## The formation energy of crystals of space group Cmmm and the choice of a suitable crystal

Using HSE06 in the unnamed code, the formation energy is calculated for one candidate after another, in order to find which of 9 crystals of space group Cmmm reaches -2.4890 eV/atom within 0.0600 eV/atom. Earlier calculations give the following values of mean nearest-neighbour distance for the candidates.

| candidate | mean nearest-neighbour distance (Å) |
|---|---|
| ZrTi2C | 2.147 |
| ZrTi2N | 2.108 |
| ThLaPt4Si4 | 2.596 |
| LuWO4 | 1.986 |
| Ta2O5 | 1.931 |
| Sc4AlInN6 | 2.163 |
| ScWO4 | 1.965 |
| ZrTi2O | 2.135 |
| LaWO4 | 2.018 |

Among crystals of space group Cmmm, a larger mean nearest-neighbour distance has in earlier results mostly gone with a higher formation energy, and the search is guided accordingly.

For Ta2O5, the first candidate, the calculation gives -2.9378 eV/atom. The result lies below the target. The next choice is therefore LaWO4, whose mean nearest-neighbour distance of 2.018 Å is larger. Its result is -2.4837 eV/atom. The result matches the target of -2.4890 eV/atom within the tolerance, so this crystal is the one looked for, found after two runs.